At which biaxial strain in the (001) plane does the density of Zn4TeS3 (Cm) come to 4.61 g/cm³, within 0.01 g/cm³? I tried to answer this with SevenNet-0 calculations in SevenNet. Only the following settings could be computed: -3, -2, -1 and 0 %.

I started at 0 % and got 4.48 g/cm³. So far the value was too low. It is well established that stretching a crystal usually lowers its density, so the next setting to try was -1 %, and it gave 4.52 g/cm³. The linear estimate from the last two runs is about -3.3 %. The nearest setting I can use is -3 %, which gives 4.61 g/cm³. This is within the tolerance, so the search is over.